### Lattice parameter c of Zr4Pd3PtSi4 (Pm) as a function of share of Si replaced by Ge

The aim is to find the share of Si replaced by Ge at which the lattice parameter c of Zr4Pd3PtSi4 (Pm) reaches 7.691 Å, within 0.004 Å. This is determined from PBE calculations in the unnamed code. Only the following settings can be computed: 0, 25, 50, 75 and 100 %.

Starting at 100 %, the result is 7.775 Å. The first run used the setting at one end of the range. Its value was too high. Only settings on one side are left, so 75 % is next. It gives 7.748 Å. The last two runs define a straight line that meets the target at about 22 %. Running at the nearest available setting, 25 %, gives 7.680 Å. With the target bracketed by 25 % and 75 %, the next setting is 50 %. The result is 7.699 Å. None of the available settings reaches 7.691 Å within the tolerance. The target lies between the results of the adjacent settings 25 % and 50 %, and 50 % is the closer of the two at 7.699 Å. Linear interpolation gives an estimate of about 39 %.